The objective was a lattice parameter c of 6.6891 Å, within 0.0600 Å, from one of 8 crystals of space group P312 that contain tellurium. Candidates were calculated one after another in VASP 6.6.1 with PBE.

The candidates and their known mean atomic mass were as follows.

| candidate | mean atomic mass (u) |
|---|---|
| MnZnTe2 | 94 |
| Mn3Zn2CdTe6 | 98 |
| SrGeTeSe6 | 85 |
| LuTiTeO6 | 50 |
| MnCdTe2 | 106 |
| SrGeTeS6 | 53 |
| Mn3ZnCd2Te6 | 102 |
| SrGeTeO6 | 43 |

The candidates were ordered using a trend found in earlier results for crystals of space group P312 that contain tellurium: those with a higher mean atomic mass mostly had a larger lattice parameter c. The search started with MnCdTe2, which gave 6.8771 Å. With the result too high, the search moved to a lower mean atomic mass: Mn3Zn2CdTe6 (98 u), which gave 6.6796 Å. This crystal satisfied the criterion, and the search was closed.